**Matching a target formation energy within crystals that contain scandium**

Which of 16 crystals that contain scandium reaches a formation energy of -3.2243 eV/atom? A deviation of up to 0.1000 eV/atom is accepted. The candidates are calculated one after the other, using PBEsol in VASP. The following table gives the mean nearest-neighbour distance of the candidates. These values come from earlier calculations.

```json
[
  {"candidate": "Ca2ScSbO6", "structure": "I4/m", "mean nearest-neighbour distance (Å)": 2.0787},
  {"candidate": "YSc2Al2N5", "structure": "R3m", "mean nearest-neighbour distance (Å)": 2.1781},
  {"candidate": "ScCl2", "structure": "fluorite", "mean nearest-neighbour distance (Å)": 2.7134},
  {"candidate": "NaScHf2O6", "structure": "I-42m", "mean nearest-neighbour distance (Å)": 2.1254},
  {"candidate": "YScGaAu", "structure": "F-43m", "mean nearest-neighbour distance (Å)": 2.9937},
  {"candidate": "Sc2CS", "structure": "R3m", "mean nearest-neighbour distance (Å)": 2.2007},
  {"candidate": "YScB2S6", "structure": "R-3", "mean nearest-neighbour distance (Å)": 1.9797},
  {"candidate": "ScCuS2", "structure": "P-4m2", "mean nearest-neighbour distance (Å)": 2.3323},
  {"candidate": "ScAl2BiO6", "structure": "R3", "mean nearest-neighbour distance (Å)": 1.9553},
  {"candidate": "Sc2GaInO6", "structure": "P-3m1", "mean nearest-neighbour distance (Å)": 2.0624},
  {"candidate": "La3ScO6", "structure": "Cm", "mean nearest-neighbour distance (Å)": 2.2178},
  {"candidate": "Ca2ScNbO6", "structure": "I4/m", "mean nearest-neighbour distance (Å)": 2.0741},
  {"candidate": "ScBiO3", "structure": "Pnma", "mean nearest-neighbour distance (Å)": 2.1397},
  {"candidate": "ScSn2BiO6", "structure": "P4/mmm", "mean nearest-neighbour distance (Å)": 2.1838},
  {"candidate": "ScAl4Ga2InP8", "structure": "Pm", "mean nearest-neighbour distance (Å)": 2.3803},
  {"candidate": "ScSn2", "structure": "cubic Laves", "mean nearest-neighbour distance (Å)": 3.1617}
]
```

Earlier results for crystals that contain scandium show a trend. Those with a larger mean nearest-neighbour distance mostly have a higher formation energy. This guides the choice of candidates.

The first calculation is for ScSn2. The result is -0.0535 eV/atom. The value lies above the target. So the next candidate should have a smaller mean nearest-neighbour distance. NaScHf2O6 is chosen, at 2.1254 Å. Its result is -3.2222 eV/atom. This crystal is the one sought. The search ends after two runs.